## Looking for the biaxial strain in the (10-10) plane that gives GeSn2Te2Se (P-3m1) the wanted mean nearest-neighbour distance

Task: tune the biaxial strain in the (10-10) plane until GeSn2Te2Se (P-3m1) has a mean nearest-neighbour distance of 3.0078 Å, within 0.0010 Å. All runs are PBE in VASP. The available settings are limited to -1.5, -1, -0.5 and 0 %, and the answer must be sought among these.

Starting point 0 %, result 3.0325 Å.

The value so far is too high. Since stretching a crystal usually moves its atoms apart, the next run uses −1 %, which gives 3.0158 Å.

Drawing a straight line through the last two points puts the target near −1.48 %. So next is −1.5 %: 3.0076 Å.

That is within the tolerance, so the search stops here after three runs.